# Matching a target mean nearest-neighbour distance within a set of crystals that contain indium

In this exercise, we search 11 crystals that contain indium for one with a mean nearest-neighbour distance of 2.415 Å, to within 0.030 Å. Each candidate is calculated separately with PET-OMAD-S in UPET 0.3.1. The table below lists the mean atomic mass of each candidate, which is already known.

```
candidate     structure  mean atomic mass (u)
Sc7InN8            Cmmm                  33.8
Ga2In4Sb3As3         Cm                  99.1
Ga2InBP4             Pm                  48.6
MgAl3InCdS8         R3m                  42.1
ScAl2InN4            Pm                  33.7
Ga5InAs4N2           Pm                  65.9
K2InAgBr6         Fm-3m                  78.0
GaInSb2           F-43m                 107.0
Al5In3N8           P3m1                  37.0
Ga3InTl2P6        P-4m2                  76.5
Sc2Al2InN5         C2/m                  32.9
```

Earlier results for crystals that contain indium show that those with a higher mean atomic mass mostly have a larger mean nearest-neighbour distance. We use this to guide the choice.

For Sc7InN8, our first candidate, the calculation gives 2.215 Å. The result is below the target. We therefore pick a crystal with a higher mean atomic mass, Ga2InBP4 (48.6 u), and get 2.188 Å. This goes against the rule of thumb: Ga2InBP4 takes us further from the target. Clearly the mean atomic mass is not the only factor, and the search goes on. Since we are below the target, we move to a higher mean atomic mass and try Ga3InTl2P6, with a mean atomic mass of 76.5 u. This gives 2.428 Å. This is within the tolerance, so this crystal is the one we were looking for.